This page records a search for the share of Hf replaced by Ti that brings the lattice parameter c of Hf4ZnAu (C2/m) to 6.30 Å (tolerance 0.03 Å), using PBEsol as implemented in VASP. Results can be obtained at 0, 25, 50, 75 and 100 %, but not at intermediate or further settings.

The search begins at 50 %, where the result is 6.21 Å. As the value falls short of the target and the direction is not yet known, the next run is placed at 25 %. It gives 6.35 Å. Between the adjacent settings 25 % and 50 %, the results bracket the target of 6.30 Å, yet both lie outside the tolerance. The best available choice is therefore 25 %, which gives 6.35 Å. By linear interpolation, the target corresponds to about 34 %.